Finding the biaxial strain in the (0001) plane that gives Ga2In3Sb4As (R3m) a chosen volume per atom

We want the biaxial strain in the (0001) plane at which Ga2In3Sb4As (R3m) has a volume per atom of 31.8 Å³, give or take 0.1 Å³, and find it with r2SCAN in VASP 6.6.1. The runs are restricted to -0.5, 0, +0.5 and +1 %. No other settings can be used.

The first run, at 0 %, gives 31.3 Å³. So far the result is too low, and we know that stretching a crystal usually gives it more volume. That points to +1 % as the next setting. It gives 31.8 Å³. That is close enough to the target of 31.8 Å³, and the search stops after two runs.